The aim is to identify, among 12 crystals of space group P4mm, a crystal whose density is 5.3 g/cm³ to within 0.2 g/cm³. Candidates are calculated one after another with PBE using VASP. The mean atomic mass, known for all candidates, is given in the table below.

| candidate | mean atomic mass (u) |
|---|---|
| Bi3Te2S | 152 |
| BaHgI4 | 141 |
| SiF | 24 |
| Al5Co2Ni3 | 43 |
| LiRu3Os | 100 |
| ScAl2P3 | 32 |
| BeH2 | 4 |
| Mg2ZnO3 | 27 |
| ZnBe4Te | 38 |
| HfV2N3 | 54 |
| MgZn4O | 50 |
| SnPb3O4 | 101 |

Among crystals of space group P4mm, a higher mean atomic mass has mostly gone with a higher density in earlier results, and the search uses this as a guide.

Al5Co2Ni3 is taken first. Its density comes out as 6.0 g/cm³. The value is above the target. Next comes a crystal with a lower mean atomic mass: Mg2ZnO3, at 27 u. Its result is 3.8 g/cm³. On a straight line through the last two points, the target corresponds to a mean atomic mass of approximately 38 u. The nearest remaining crystal, ZnBe4Te (38 u), gives 4.5 g/cm³. After three runs, the search is complete and has not found the wanted crystal. The interval from 38 u to 43 u is where its mean atomic mass is expected to lie, judging by the results so far and the search rule, yet no remaining candidate falls inside it. The value closest to the aim of 5.3 g/cm³ was 6.0 g/cm³, obtained for Al5Co2Ni3.